# Matching a wanted volume per atom among crystals of four elements

Among 13 crystals of four elements, one is sought whose volume per atom is 9.619 Å³, within 0.200 Å³. Each candidate is calculated in turn, using rigid-ion Morse in LAMMPS.

The table below lists the mean atomic mass of each candidate. These values are already known.

| candidate | mean atomic mass (u) |
|---|---|
| MgZn3Ge4O12 (C2) | 35 |
| BaSrZn2O4 (Amm2) | 52 |
| BaSr2Zr3O9 (P-3m1) | 49 |
| BaSc2ZrO6 (I-42m) | 41 |
| Li8SiGeO8 (Amm2) | 16 |
| BaCaZr2O6 (Pm) | 46 |
| SiGe2SnO8 (Cmmm) | 35 |
| CaAl2SnO6 (R32) | 31 |
| BaZrAl2O6 (P2_1/c) | 38 |
| Ti2Mn3NiO8 (R-3m) | 32 |
| Ba2ZrTiO6 (Cmcm) | 51 |
| SiGeSn2O8 (Cmmm) | 39 |
| Ti2GeSnO8 (R3m) | 35 |

Among crystals of four elements, the mean atomic mass and the volume per atom mostly rise together. So a higher mean atomic mass points to a larger volume per atom. This guides the next choice.

First, BaCaZr2O6 is calculated. The result is 14.478 Å³. The result is too high. The next candidate is MgZn3Ge4O12, with a lower mean atomic mass of 35 u. It gives 12.914 Å³. Since this is too high, CaAl2SnO6 is chosen next. Its mean atomic mass, 31 u, is lower. It gives 10.045 Å³. The value is too high. So the search moves to a lower mean atomic mass. The next candidate is Li8SiGeO8 (16 u), which gives 9.520 Å³. This crystal fits. Four runs were made in all.